We calculate the density of 11 crystals of space group Cmme one by one with PBE in the unnamed plane-wave code until one lands within 0.300 g/cm³ of 17.026 g/cm³.

The following table gives the mean atomic mass of every candidate.

<table>
<tr><th>candidate</th><th>mean atomic mass (u)</th></tr>
<tr><td>BAs</td><td>42.87</td></tr>
<tr><td>MgBe2F4</td><td>16.90</td></tr>
<tr><td>Cu3Mo2</td><td>76.51</td></tr>
<tr><td>MgH2</td><td>8.77</td></tr>
<tr><td>CuW4</td><td>159.78</td></tr>
<tr><td>B</td><td>10.81</td></tr>
<tr><td>BF</td><td>14.90</td></tr>
<tr><td>Ge</td><td>72.63</td></tr>
<tr><td>AlC2</td><td>17.00</td></tr>
<tr><td>Sn</td><td>118.71</td></tr>
<tr><td>Sb</td><td>121.76</td></tr>
</table>

Within crystals of space group Cmme, a higher mean atomic mass mostly means a higher density, as earlier results show. This trend steers the selection.

We start with MgH2, which gives 0.700 g/cm³. To raise the value, we pick a crystal with a higher mean atomic mass, Sb at 121.76 u. It gives 7.425 g/cm³. The value undershoots, so we select CuW4, whose mean atomic mass of 159.78 u is higher. This gives 17.223 g/cm³. That value meets the target, which identifies this crystal and ends the search.